Which of these 16 crystals of space group C2/m that contain germanium has a band gap of 0.48 eV, within 0.10 eV? We calculate the band gap one candidate at a time with PBEsol in SIESTA.

Earlier calculations provide the mean nearest-neighbour distance for every candidate, listed in the following table.

```
candidate   mean nearest-neighbour distance (Å)
Si3Ge2                                     2.39
Sc2Ge2O7                                   1.83
SiGeSn2O8                                  1.87
Ge3SnTe4                                   2.98
ZrHf2GeO8                                  2.05
BaNi2GeAs                                  2.53
Cd2Ge3                                     2.75
SiGeSn                                     2.46
GeO2                                       1.92
Mg2Ge3                                     2.87
Hf2SiGeO8                                  1.88
Si5Ge                                      2.37
Si4Ge                                      2.37
MgGeO3                                     1.82
Na2GePbS4                                  2.63
W2MoSi4Ge2                                 2.60
```

We can use what is known for crystals of space group C2/m that contain germanium. In earlier results, those with a larger mean nearest-neighbour distance mostly had a smaller band gap, so that is how we pick.

1. The first candidate is BaNi2GeAs, and its band gap comes out as 0.00 eV.
2. Too low. We move to a smaller mean nearest-neighbour distance and take Si4Ge, with 2.37 Å, which gives 0.50 eV.

That is close enough to 0.48 eV. This crystal is the answer, and the search took two runs.